We search 13 crystals of three elements for a minimum direct gap of 3.8 eV, within 0.2 eV, calculating one candidate at a time with PBE in SIESTA 5.4.2.

The mean atomic mass is known for each crystal, and we list it below:

```json
[
  {"candidate": "Zr3HfSe8 (C2/c)", "mean atomic mass (u)": 90.3},
  {"candidate": "Y2Si2O7 (C2/m)", "mean atomic mass (u)": 31.5},
  {"candidate": "MgAl2O4 (spinel)", "mean atomic mass (u)": 20.3},
  {"candidate": "Y2Hf2O7 (Fd-3m)", "mean atomic mass (u)": 58.8},
  {"candidate": "RbScO2 (P6_3/mmc)", "mean atomic mass (u)": 40.6},
  {"candidate": "MgTiO3 (I4/mcm)", "mean atomic mass (u)": 24.0},
  {"candidate": "SrZrO3 (Imma)", "mean atomic mass (u)": 45.4},
  {"candidate": "Hf3GeO8 (P-4m2)", "mean atomic mass (u)": 61.3},
  {"candidate": "BaSnO3 (P6_3/mmc)", "mean atomic mass (u)": 60.8},
  {"candidate": "TaBiO4 (Pbcn)", "mean atomic mass (u)": 75.7},
  {"candidate": "Zn3CdO4 (P3m1)", "mean atomic mass (u)": 46.6},
  {"candidate": "K4CdP2 (R-3m)", "mean atomic mass (u)": 47.2},
  {"candidate": "LaOF (R-3m)", "mean atomic mass (u)": 58.0}
]
```

We lean on a trend from earlier results. In crystals of three elements, the ones with a higher mean atomic mass mostly show a smaller minimum direct gap, and that tells us where to look.

1. First up is Y2Hf2O7. It comes out at 3.3 eV.
2. That lands too low. We choose K4CdP2, which has a lower mean atomic mass of 47.2 u, and get 1.0 eV.
3. With K4CdP2, we move further from the target instead of closer. So mean atomic mass doesn't decide everything, and we go on. Since we're below the target, we try MgAl2O4, with its lower mean atomic mass of 20.3 u. It gives 5.0 eV.
4. If we draw a straight line through the last two points, the target sits near a mean atomic mass of 28.4 u. The closest remaining candidate is Y2Si2O7, at 31.5 u, and it gives 4.9 eV.
5. That lands too high. We choose SrZrO3, which has a higher mean atomic mass of 45.4 u, and get 3.6 eV.

This crystal meets 3.8 eV, and we need to look no further.